This search targets a band gap of 3.5 eV, within 0.1 eV, among 11 crystals that contain zinc. Each candidate is calculated separately with PBE in VASP. The structures used here were obtained from an earlier relaxation with PBEsol. Each candidate's mean atomic mass, known in advance, is given in the table.

| candidate | structure | mean atomic mass (u) |
|---|---|---|
| MgZnS2 | P3m1 | 38 |
| MgZnHgO3 | P3m1 | 56 |
| ZnCd2F6 | Immm | 45 |
| ZnS2O5 | Pbcn | 26 |
| ZnCu2O4 | I4_1/amd | 37 |
| Li2ZnGe | F-43m | 38 |
| ZnCd3Te4 | Cmmm | 114 |
| VZn6Mo | P4/mmm | 67 |
| MgZn4S5 | I-4 | 45 |
| Zn3CdS4 | P3m1 | 55 |
| MnZnSe2 | P3m1 | 70 |

The choice of the next candidate follows a trend seen in earlier results for crystals that contain zinc: a higher mean atomic mass mostly accompanies a smaller band gap.

The search begins with MgZn4S5. Its calculated band gap is 2.5 eV.

Too low: the next candidate needs a lower mean atomic mass. ZnS2O5, at 26 u, yields 3.5 eV.

This crystal meets the target of 3.5 eV within the tolerance, so the search stops here.